Goal: find which of 14 crystals that contain tantalum has a mean nearest-neighbour distance of 2.867 Å, within 0.030 Å. The mean nearest-neighbour distance is calculated for one candidate at a time with PBE in SIESTA. The mean atomic mass is already known for every candidate and is listed below.

```
candidate  structure  mean atomic mass (u)
TiTaRu2      Heusler                107.74
KNaTaNbO6        R3m                 43.19
Mg2ScTaO6       Pmm2                 37.05
Ta2NbN3        P-3m1                 82.80
TaNbO4F2        Pmmm                 46.98
Ca2ScTaO6       Pmm2                 40.21
Ta2O5           Pbam                 63.13
TaAu7          Im-3m                194.97
TiTaNbC3        Imm2                 59.63
TiTaN           P3m1                 80.94
TaO2          rutile                 70.98
Ba2LaTaO6        R-3                 69.05
BaTa2O6         Pbam                 66.14
Sr2ScTaO6       Pmm2                 49.71
```

Guide for the choice: in earlier results for crystals that contain tantalum, mean atomic mass and mean nearest-neighbour distance mostly rise together, a higher mean atomic mass with a larger mean nearest-neighbour distance.

The search begins with KNaTaNbO6, whose mean nearest-neighbour distance is 2.092 Å.

Since the value is too low, TaAu7 is tried next for its higher mean atomic mass of 194.97 u. It gives 2.852 Å.

This is the crystal sought, and the search ends.